# Finding a crystal with a target band gap among crystals of space group R3

Among 10 crystals of space group R3, we look for one whose band gap comes to 3.1 eV, with a tolerance of 0.1 eV. We compute the band gap candidate by candidate, using PBE in the unnamed plane-wave code.

For every candidate, the mean atomic mass is already known. The table shows these values.

\begin{tabular}{lr}
\hline
candidate & mean atomic mass (u) \\
\hline
ZnCuSn2O6 & 46 \\
ScIn3O6 & 49 \\
Zr2FeCuO6 & 40 \\
AlIn2N3 & 50 \\
Mg2HfSnO6 & 44 \\
LiNb2HO6 & 29 \\
HfZnFe2O6 & 45 \\
ScGa3O6 & 35 \\
Mg5ZnSe6 & 55 \\
ScAl3O6 & 22 \\
\hline
\end{tabular}

For crystals of space group R3, earlier results link a higher mean atomic mass to a smaller band gap in most cases, and this guides the choice.

1. The search opens with ScAl3O6, which gives 5.1 eV.
2. Since the last value is too high, the next candidate is ScGa3O6, with a higher mean atomic mass of 35 u. We obtain 3.1 eV.

The search stops here, after two runs, because this crystal meets the target closely enough.